### Search among crystals that contain indium for a given minimum direct gap

This search covers 15 crystals that contain indium, and the aim is a minimum direct gap of 0.676 eV within 0.080 eV. Candidates are calculated one by one with r2SCAN in VASP. All calculations start from structures previously relaxed with PBEsol.

Known in advance, the mean atomic mass of the candidates is shown below.

| candidate | structure | mean atomic mass (u) |
|---|---|---|
| YSc2InN4 | R3m | 44 |
| AlInCdO4 | R3m | 45 |
| AlIn2AsP2 | Cm | 66 |
| Sc2Al2InN5 | I4/mmm | 33 |
| AlInCu2S4 | I-4 | 50 |
| Zn2In2O5 | P6_3/mmc | 49 |
| GaIn5N6 | P3m1 | 61 |
| Al2In2As3P | R3m | 67 |
| In2HgS4 | spinel | 80 |
| AlGaInSb3 | Imm2 | 96 |
| LiIn2AgSe4 | I-4 | 83 |
| Cs2LiInCl6 | P4/mmm | 60 |
| LiInW2O8 | P2 | 51 |
| Al3GaIn2N6 | Cm | 39 |
| In3Sb2P | Imm2 | 103 |

The choice draws on earlier results for crystals that contain indium: those with a higher mean atomic mass mostly show a smaller minimum direct gap.

1. First in line is LiIn2AgSe4, whose minimum direct gap is 1.273 eV.
2. The value lies above the target, so the search turns to a higher mean atomic mass and takes AlGaInSb3, at 96 u. This gives 0.643 eV.

Here the search stops, since this crystal meets the target within the tolerance.